Among 8 crystals of space group P4/mmm that contain bismuth, we want one with a density of states near the Fermi level of 0.311 states/eV per atom, accepting a deviation of up to 0.010 states/eV per atom. The candidates are run one by one with r2SCAN in GPAW. We did not relax the structures with the same method. They had been relaxed with PBEsol before these calculations. The candidates and their known mean atomic mass are listed in the table.

| candidate | mean atomic mass (u) |
|---|---|
| AgBi | 158 |
| Sr2TiBiO6 | 53 |
| GaTlBi2 | 173 |
| InTlBi2 | 184 |
| NaBi | 116 |
| RbBi | 147 |
| LiBi | 108 |
| Cs2HgBiCl6 | 89 |

Within crystals of space group P4/mmm that contain bismuth, earlier results link a higher mean atomic mass to a higher density of states near the Fermi level in most cases. This relation shapes the choice of candidates. Our first calculation was for GaTlBi2. Its density of states near the Fermi level is 0.485 states/eV per atom. Too high. We therefore moved to a lower mean atomic mass and took NaBi, with 116 u. It yields 0.333 states/eV per atom. A linear estimate from the two most recent results gives a mean atomic mass of about 108 u. The nearest remaining crystal is LiBi, with 108 u, and it gives 0.308 states/eV per atom. With this value inside the tolerance, the search is complete and this crystal is the answer.